At which biaxial strain in the (11-20) plane does the mean nearest-neighbour distance of Y2Sc2InN5 (R3m) reach 2.273 Å, within 0.005 Å? We answer this with PBE calculations in VASP. Only the settings -4.5, -3, -1.5 and 0 % are available for runs.

At 0 %, the first result is 2.338 Å. The value is too high. Since stretching a crystal usually moves its atoms apart, the next setting to try is −3 %, which gives 2.271 Å. The result is within the tolerance, so no more runs are needed. The search took two runs.